Using revPBE in SIESTA 5.4.2, we searched for the biaxial strain in its plane giving a film height of 3.200 Å for NbWSe2S2 (single layer), to within 0.007 Å. The available runs covered 0, +1.5, +3 and +4.5 % and no other settings.

We started at 0 %, which gave 3.289 Å. With the first run at one end of the range and its value too high, the remaining settings all lay on one side. We ran +3 % next and obtained 3.214 Å. Moving further in the same direction, we ran at +4.5 % and obtained 3.181 Å. The search ended without a match. +3 % and +4.5 % were adjacent settings whose results bracketed 3.200 Å, yet both fell outside the tolerance. +3 % came closest with 3.214 Å. Linear interpolation put the target at roughly +3.6 %.

The following table records each run in the sequence in which it was performed.

\begin{tabular}{lr}
\hline
strain (\%) & height (Å) \\
\hline
0 & 3.289 \\
3 & 3.214 \\
4.5 & 3.181 \\
\hline
\end{tabular}